Screening crystals that contain titanium for a target transverse speed of sound

Among 9 crystals that contain titanium, the workflow seeks one with a transverse speed of sound within 0.1 km/s of 1.7 km/s, calculating the transverse speed of sound with r2SCAN in the unnamed code for one candidate at a time.

Each candidate is listed with its known mean atomic mass:

\begin{tabular}{lrr}
\hline
candidate & structure & mean atomic mass (u) \\
\hline
Li8TiO6 & P6\_3cm & 13 \\
TiO2 & P4\_2/mnm & 27 \\
Ti3Au & Cu3Au type & 85 \\
TiP & rock salt & 39 \\
BaSrZrTiO6 & F-43m & 46 \\
TiAl2Pt & Heusler & 74 \\
TiMo3 & Cmmm & 84 \\
TiCu2Mo & Pmmm & 68 \\
ZrTiGe & Cmcm & 71 \\
\hline
\end{tabular}

Among crystals that contain titanium, earlier results show that a higher mean atomic mass mostly goes with a lower transverse speed of sound. This guides the choice of candidates. Starting with TiO2, the result is 5.3 km/s. Next, with a higher mean atomic mass: Ti3Au (85 u), giving 1.7 km/s. With this crystal the target 1.7 km/s is met, and the search ends after two runs.